Runs with PBE in VASP are made on 10 titanium-doped crystals that contain carbon, one candidate at a time, to find one with a change in volume per atom of -1.4 % to within 0.1 %.

The table below gives the distance to the site's neighbours of every candidate, taken from earlier calculations.

```
candidate  crystal structure                                                                defect  mean distance to neighbours (Å)
Hf3TaC2N2               R-3m                                            Ti-doped, cell of 32 atoms                           2.2445
TaSiC2                  P3m1  Ti-doped, +1.5% biaxial strain in the (0001) plane, cell of 32 atoms                           2.0725
TaVC2                   R-3m                                            Ti-doped, cell of 28 atoms                           2.1774
HfTa2C3                P-3m1                                            Ti-doped, cell of 24 atoms                           2.2522
YB2C2                 P4/mbm                                            Ti-doped, cell of 40 atoms                           2.6506
Nb2C               CdI2 type                                            Ti-doped, cell of 27 atoms                           2.1724
TaNbCN                  P3m1                                            Ti-doped, cell of 36 atoms                           2.2197
ZrHf2BC2                P3m1                                            Ti-doped, cell of 24 atoms                           2.3119
ZrTaC2                  R-3m                                            Ti-doped, cell of 28 atoms                           2.2427
Ta5NbC6                 P2/m                                            Ti-doped, cell of 24 atoms                           2.2192
```

Among titanium-doped crystals that contain carbon, a larger distance to the site's neighbours has mostly gone with a smaller change in volume per atom in earlier results. The search uses this as a guide.

Starting with Ti-doped ZrHf2BC2: -1.7 %. As the result is below the target, the next candidate should have a smaller distance to the site's neighbours. Ti-doped ZrTaC2, at 2.2427 Å, comes out at -0.4 %. By a linear estimate the target sits at a distance to the site's neighbours of about 2.2959 Å, so the next candidate is Ti-doped HfTa2C3, with 2.2522 Å, the nearest of those left. Result: -1.4 %. This crystal meets the target of -1.4 %, so no further candidates need checking.